At which pressure does the volume per atom of WS3 (P4/nmm) reach 27.3 Å³, within 0.1 Å³? We answer this with calculations using PBE+D3(BJ) in GPAW. Runs are available at 0, 0.5, 1 and 2 GPa and at no other settings.

Starting at 2 GPa, the calculation returns 26.5 Å³. The value so far is too low. We know that pressure lowers the volume per atom, so the next setting to try is 0.5 GPa. It gives 27.8 Å³. The straight line through our last two points crosses the target near 1.08 GPa. Running at 1 GPa, the closest setting, gives 27.3 Å³. This lies within the tolerance, so we are done.

The runs described so far are summarised below, in the order in which they were done.

```
pressure (GPa)  volume per atom (Å³)
2                               26.5
0.5                             27.8
1                               27.3
```